**Adjusting the strain along [100] under uniaxial stress until ScTaO4 (I-4m2) has the required density**

Goal: find the strain along [100] under uniaxial stress at which ScTaO4 (I-4m2) has a density of 6.025 g/cm³ (±0.006 g/cm³). All runs used r2SCAN in VASP 6.6.1. Runs are only available at -3, -1.5, 0, +1.5 and +3 %.

At 0 % the result is 6.057 g/cm³. The value is too high, and since stretching a crystal usually lowers its density, the next run uses +1.5 %. It gives 6.024 g/cm³. That is close enough, so the search stops after two runs.